We want the shear strain between [0001] and [1-100] at which GaN (wurtzite) has an isotopically pure lattice thermal conductivity at 300 K of 261 W/(m K), give or take 1 W/(m K). I used PET-OMAD-S in UPET to find it. The settings available to me are 0, +1.5, +3 and +4.5 %, and nothing in between.

The first run, at 0 %, gives 277 W/(m K). My first run sat at the very end of the available settings. Its value came out too high. So the search can only move in one direction. I ran +3 % next. The result is 266 W/(m K). The linear estimate from the last two runs is about +4.4 %. I used +4.5 %, the closest setting, and got 261 W/(m K). That is close enough to the target of 261 W/(m K), and I stopped there.